### Target ionisation energy in films that contain gallium

We look for an ionisation energy of 5.070 eV, within 0.040 eV, among 10 films that contain gallium. Each candidate gets its own PBEsol calculation in VASP.

We start from earlier calculations of the band gap. The table gives it for every candidate.

| candidate | crystal structure | film | band gap (eV) |
|---|---|---|---|
| GaSiO3(11-20) | P-31m | 9.4 Å | 3.267 |
| GaCuTeSe(010) | Cc | 12.3 Å | 0.891 |
| GaIn4Sb5(100) | Imm2 | 9.1 Å | 0.670 |
| GaIn3N4(11-20) | R3m | 5.2 Å | 0.514 |
| Ga4SbAsP2(11-20) | R3m | 10.0 Å | 0.570 |
| GaAlAs2(110) | Pmn2_1 | 7.2 Å | 0.584 |
| AlGaInP3(110) | C222_1 | 10.6 Å | 0.720 |
| AlGa2P3(100) | Imm2 | 7.7 Å | 1.179 |
| GaInAs2(100) | Pmn2_1 | 12.4 Å | 0.897 |
| GaBAs2(11-20) | R3m | 3.7 Å | 1.365 |

We rely on a trend seen in films that contain gallium. There, the ionisation energy is mostly higher when the band gap is larger. The trend applies only to films that contain gallium. The first candidate is AlGa2P3(100). Its ionisation energy comes out at 5.498 eV. The result is above the target, so we pick a crystal with a smaller band gap. This is AlGaInP3(110), with 0.720 eV. It yields 5.078 eV. The search ends with AlGaInP3(110), at 5.078 eV, after two runs.